Among 9 films that contain calcium, the search is for a crystal with a surface energy of 1.06 J/m², allowing 0.04 J/m². Each candidate's surface energy is computed in turn with r2SCAN in VASP. Earlier calculations provide the mean nearest-neighbour distance of each candidate, as listed below.

| candidate | crystal structure | film | mean nearest-neighbour distance (Å) |
|---|---|---|---|
| CaB6(110) | Pm-3m | 8.8 Å | 1.849 |
| CaBe2As2(11-20) | P-3m1 | 7.7 Å | 2.368 |
| Ca4Bi2O(100) | I4/mmm | 7.1 Å | 2.708 |
| CaLi2SiO4(100) | I-42m | 5.0 Å | 1.772 |
| CaCd2P2(11-20) | P-3m1 | 8.5 Å | 2.659 |
| CaLaAlO4(100) | I4mm | 7.4 Å | 2.012 |
| CaBrCl(110) | P2/m | 14.2 Å | 2.754 |
| CaBr2(001) | rutile | 6.6 Å | 2.804 |
| CaCuP(11-20) | P6_3/mmc | 4.0 Å | 2.403 |

Earlier results for films that contain calcium show that those with a larger mean nearest-neighbour distance mostly have a lower surface energy, and this guides the choice among the candidates. Beginning with CaBr2(001), the surface energy is found to be 0.40 J/m². Since the value is too low, the next candidate should have a smaller mean nearest-neighbour distance. CaCuP(11-20), with 2.403 Å, gives 1.15 J/m². The result exceeds the target, and the search turns to a larger mean nearest-neighbour distance. The choice is CaCd2P2(11-20), at 2.659 Å, which yields 0.84 J/m². No crystal emerged from this search. According to the results and the rule that steered it, the crystal in question ought to have a mean nearest-neighbour distance of between 2.403 Å and 2.659 Å, but none of the candidates still untried lies there. The nearest value, 1.15 J/m², belonged to CaCuP(11-20).